At which pressure does the phonon-limited resistivity at 300 K of Ru (hcp) reach 5.66 μΩ cm, within 0.04 μΩ cm? Calculations with r2SCAN in the unnamed plane-wave code answer this. The data set covers 0, 2.5, 5, 7.5 and 10 GPa and no other settings.

The search begins at 0 GPa, with a result of 6.52 μΩ cm. The first run used a setting at one end of the range. Its result was too high. Only settings on one side are left. The next run uses 5 GPa and gives 6.05 μΩ cm. By a straight line through the last two points, the target lies at about 9.1 GPa. Nearest setting: 10 GPa. Result: 5.65 μΩ cm. The result is within the tolerance, so no further run is needed.